### Finding the biaxial strain in the (010) plane that gives Zr2Hf2CuAu (C2/m) the wanted volume per atom

At which biaxial strain in the (010) plane does the volume per atom of Zr2Hf2CuAu (C2/m) come to 19.489 Å³, within 0.040 Å³? We answer this with PET-OMat-S calculations in UPET. The settings we can compute are limited to -4.5, -3, -1.5 and 0 %.

The first run, at 0 %, gives 20.078 Å³.

The value so far is too high. Since stretching a crystal usually gives it more volume, the next setting to try is −3 %, which gave 19.499 Å³.

That is inside the tolerance for a target of 19.489 Å³, so we stop after two runs.